## Searching crystals that contain lanthanum for a target Young's modulus

Which of 13 crystals that contain lanthanum has a Young's modulus of 45 GPa, within 3 GPa? To find out, we calculate the Young's modulus with SevenNet-0 in SevenNet 0.13.0 for one candidate after another.

We already have the formation energy of every candidate from earlier calculations. These values are:

```
candidate            formation energy (eV/atom)
LaCeCd3Pb3 (P-4m2)                        -0.35
CaLa2Cu2O6 (I4/mmm)                       -2.33
La4TeSO4 (Cmmm)                           -3.08
La2Ti3AuSi4 (P-4m2)                       -0.74
LaCdNiSi (Cmmm)                           -0.51
La2LuScO6 (Pm)                            -3.49
LaNi2SiGe (I4mm)                          -0.76
La3NbO7 (Cmmm)                            -3.30
LaLuSi2O7 (C2)                            -3.28
La2NbCrGe6 (P-3m1)                        -0.59
LaYCu2O4 (C2/m)                           -2.38
LaTaSiGeO8 (I-4m2)                        -2.57
LaAgO2 (R-3m)                             -2.24
```

We rely on a trend seen in earlier results for crystals that contain lanthanum. Those with a higher formation energy mostly have a lower Young's modulus. Starting with La3NbO7, we obtain 162 GPa. The value is too high, which points to a higher formation energy. The next choice, LaCeCd3Pb3 at -0.35 eV/atom, yields 45 GPa. That matches the target of 45 GPa, so this crystal is the one sought.